Calculations with LDA in VASP are used to find out which pressure brings the density of CoSb6Te2 (P-62m) to 8.146 g/cm³, to within 0.020 g/cm³. It should be kept in mind that runs are possible only at 0, 1, 2, 3 and 4 GPa.

A first run is made at 2 GPa, and it gives 7.910 g/cm³. Because pressure raises the density, and the value at this point is too low, it makes sense to move to 4 GPa. This run gave 8.137 g/cm³. With this value inside the tolerance, the search is finished.